The task is to find, among 15 crystals that contain antimony, one with a transverse speed of sound of 2.064 km/s ± 0.040 km/s. The candidates are calculated one after another with PET-MAD-S 1.6 in UPET 0.3.1. Earlier calculations have already determined the mean nearest-neighbour distance of each candidate. These values are listed here.

| candidate | structure | mean nearest-neighbour distance (Å) |
|---|---|---|
| AlGa3Sb3P | Pmm2 | 2.5660 |
| Al2Ga3Sb3N2 | Imm2 | 2.1644 |
| In5SbAs3P | Cm | 2.6281 |
| Ga3In2AuSb6 | P3m1 | 2.6842 |
| Al4InSb2P3 | Cm | 2.4509 |
| AlInSbAs | Pmm2 | 2.5854 |
| Ga7Sb3P4 | Cm | 2.4214 |
| Ga7Sb6As | R3m | 2.6104 |
| AlIn4Sb3As2 | Cm | 2.6328 |
| GaIn2Sb2P | P3m1 | 2.6170 |
| GaIn2Sb2N | P3m1 | 2.4161 |
| MgAuSb | half-Heusler | 2.8072 |
| K2Sn2SbP | P3m1 | 2.9850 |
| Cd2Si2Sb3P | C2 | 2.4733 |
| LiSbS3 | R3c | 2.4787 |

For crystals that contain antimony, earlier results suggest that a larger mean nearest-neighbour distance usually comes with a lower transverse speed of sound, so the choice follows that trend. We start with Ga3In2AuSb6, which gives 1.752 km/s. This is too low, so a crystal with a smaller mean nearest-neighbour distance is taken next: LiSbS3, with 2.4787 Å. It gives 2.706 km/s. A linear estimate places the target near a mean nearest-neighbour distance of 2.6170 Å. The next candidate is GaIn2Sb2P (2.6170 Å), the closest of those remaining, with a result of 2.160 km/s. Joining the last two results by a straight line gives a mean nearest-neighbour distance of about 2.6413 Å for the target. Among those left, AlIn4Sb3As2 is closest, at 2.6328 Å, and it gives 2.080 km/s. After four runs, AlIn4Sb3As2 is found to meet the target with 2.080 km/s.